Sought is the one among 12 crystals of four elements whose effective electron mass equals 0.631 mₑ within 0.050 mₑ. Each candidate is calculated in turn with r2SCAN using GPAW 26.7.0.

From earlier calculations, the minimum direct gap of every candidate is already known, as listed below.

| candidate | minimum direct gap (eV) |
|---|---|
| ScH3C3O6 (R3m) | 4.03 |
| ZrHfPb2O6 (Fm-3m) | 2.87 |
| Li5PS4Cl2 (Amm2) | 3.18 |
| Al4Bi2SbAs (P-42m) | 0.80 |
| Na2TaNbS6 (R3) | 1.32 |
| In2SiGeO7 (Cm) | 3.19 |
| MgCd2Se2S (P3m1) | 1.36 |
| Mg2TiSiO6 (R3) | 3.97 |
| SrZr2PbO6 (P4/mmm) | 3.62 |
| ScZn4InO7 (P6_3/mmc) | 1.76 |
| YNbNi2Sn2 (R3m) | 0.97 |
| LiIn3As2Se2 (P-4m2) | 0.78 |

For crystals of four elements, earlier results point to a trend: a larger minimum direct gap mostly comes with a larger effective electron mass. The choice of candidates follows it.

1. A first calculation, for MgCd2Se2S, yields an effective electron mass of 0.226 mₑ.
2. This is too low, so a crystal with a larger minimum direct gap comes next: ZrHfPb2O6, whose minimum direct gap is 2.87 eV. It gives 0.286 mₑ.
3. Too low. Moving to a larger minimum direct gap, the next choice is SrZr2PbO6 (3.62 eV), which yields 0.818 mₑ.
4. A straight line through the last two results puts the target at a minimum direct gap of about 3.36 eV. Of the candidates left, In2SiGeO7 comes nearest (3.19 eV), and it gives 0.320 mₑ.

Search outcome: the results so far and the rule guiding the search indicate that the wanted crystal should have a minimum direct gap between 3.19 eV and 3.62 eV. None of the untried candidates falls in that range. The closest value found was that of SrZr2PbO6, at 0.818 mₑ, after four runs.